Using GPAW at the PBE+D3 level, we calculate the effective hole mass of 12 crystals that contain indium one at a time until a value of 0.227 mₑ, within 0.010 mₑ, is found. The calculations employ structures relaxed in advance with PBE.

The table below gives the band gap of each candidate, taken from previous calculations.

```
candidate            band gap (eV)
AlGa3In2As5P (P1)            0.329
AlGa3In2As3P3 (P1)           0.744
Ga3InP4 (Pm)                 0.938
Ga3InN4 (Pm)                 0.875
Al4GaInAs4P2 (Pmm2)          1.353
Ga4In4As3P5 (Cm)             0.309
Ga2InN3 (P6_3mc)             0.483
AlGa3In2AsP5 (P1)            1.135
AlGaIn6P8 (P1)               0.757
Al3Ga2InSb6 (C2)             0.381
AlGa3In2P6 (C2)              1.359
Al2Ga3InN6 (P3m1)            1.068
```

Among crystals that contain indium, previous calculations show that a larger band gap generally accompanies a larger effective hole mass. The selection is informed by this correlation.

1. We begin with Al3Ga2InSb6, for which the effective hole mass is 0.068 mₑ.
2. As this falls short of the target, a crystal with a larger band gap is chosen next: AlGa3In2As3P3, with 0.744 eV, which gives 0.132 mₑ.
3. A linear estimate from the last two results suggests that the target corresponds to a band gap near 1.283 eV. The nearest remaining candidate is Al4GaInAs4P2, with 1.353 eV, which yields 0.217 mₑ.

The result agrees with 0.227 mₑ within the tolerance, so this crystal is the one sought.